Target for Al2GaPN2 (P2_1): a volume per atom of 13.77 Å³, within 0.01 Å³. I change the strain along [100] under uniaxial stress and calculate each setting with PBE in VASP. The settings open to me are 0, +1, +2 and +3 %, and nothing else.

First setting tried: +3 %. Result: 13.83 Å³. So far the result is too high. I know that stretching a crystal usually gives it more volume, so the next setting to try was +1 %. It gave 13.70 Å³. The linear estimate from the last two runs is about +2.1 %. I used +2 %, the closest setting, and got 13.77 Å³. This one is within tolerance: 13.77 Å³ at +2 %, after three runs.

The table below collects the runs from this entry in the order I ran them.

```
strain (%)	volume per atom (Å³)
3	13.83
1	13.70
2	13.77
```